# Which pressure gives BaTi2PbO6 (Amm2) the wanted minimum direct gap

The goal is to find the pressure at which the minimum direct gap of BaTi2PbO6 (Amm2) comes to 2.61 eV, give or take 0.03 eV. The tool for this is PBEsol+U, run in SIESTA 5.4.2. The crystal structures were relaxed beforehand with PBEsol. The calculations could be run only at 0, 3, 6 and 9 GPa.

The search begins at 0 GPa, which gives 2.70 eV. Starting at one end of the range gave a value above the target. The search can now only go in one direction. It continues with 6 GPa. The result there is 2.45 eV. The last two runs define a straight line. It hits the target at roughly 2.2 GPa. At 3 GPa, the nearest setting, the value is 2.56 eV. The two neighbouring settings 0 GPa and 3 GPa enclose the target of 2.61 eV. Yet neither result lands within the tolerance. There is no setting in between to try. The best available is 3 GPa, at 2.56 eV. A linear estimate places the target near 1.9 GPa.